PtSe2 (CdI2 type): finding the biaxial strain in the (0001) plane that gives the wanted density

Target: a density of 10.339 g/cm³ for PtSe2 (CdI2 type), within 0.010 g/cm³. To get there, the biaxial strain in the (0001) plane is changed and each run is calculated in Quantum ESPRESSO with LDA. Runs can be done only at -3, -2, -1 and 0 %.

Beginning with 0 %, the value comes out at 10.195 g/cm³. Stretching a crystal usually lowers its density. With the value too low, that points to -1 % as the next setting. Result: 10.255 g/cm³.

Drawing a straight line through the two latest results points to roughly -2.4 %. At -2 %, the nearest setting, the value is 10.310 g/cm³. Not yet at the target, though the trend is right. At -3 % the result is 10.359 g/cm³. No setting meets the tolerance. The target of 10.339 g/cm³ lies between the results of -3 % and -2 %, which are neighbours, but neither is close enough. Closest is -3 %, at 10.359 g/cm³. A straight line between the two results reaches the target at about -2.6 %.